AM05 calculations in ABINIT are run on 8 crystals that contain aluminium, one at a time, until one shows a minimum direct gap of 3.7 eV within 0.1 eV. The table lists the known mean atomic mass of every candidate.

\begin{tabular}{lrr}
\hline
candidate & structure & mean atomic mass (u) \\
\hline
Al5GaN6 & R3 & 24.06 \\
AlBSbP & P3m1 & 47.63 \\
GaAlN2 & P3m1 & 31.18 \\
YAlBN3 & P3m1 & 28.12 \\
Al5As2P3 & I-4m2 & 37.77 \\
Al3AsP2 & Imm2 & 36.30 \\
AlAs & zinc blende & 50.95 \\
Al5InN6 & R3 & 27.81 \\
\hline
\end{tabular}

The choice follows a trend from earlier results for crystals that contain aluminium: where the mean atomic mass is higher, the minimum direct gap is mostly smaller.

The first candidate is AlAs, with a minimum direct gap of 1.9 eV. This is too low, so the next candidate has a lower mean atomic mass: YAlBN3, at 28.12 u. It gives 2.2 eV. To raise the value, the next choice has a lower mean atomic mass: Al5GaN6, with 24.06 u, giving 3.7 eV. This crystal is the match, and the search concludes.